This part asks at which biaxial strain in the (10-10) plane the volume per atom of Si2SnC3 (P3m1) comes to 12.594 Å³, with a tolerance of 0.040 Å³. To answer this, calculations were run with PBE in VASP. It should be kept in mind that runs are possible only at -1.2, 0, +1.2 and +2.4 %.

The first run, at 0 %, gives 12.376 Å³. The current result is too low. From physics it is known that stretching a crystal usually gives it more volume. Following this, the next run used +2.4 % and gave 12.861 Å³. A linear estimate from the last two runs gives about +1.1 %. The next run is therefore made at +1.2 %, the nearest available setting, and gives 12.615 Å³. With this value inside the tolerance, the search is finished.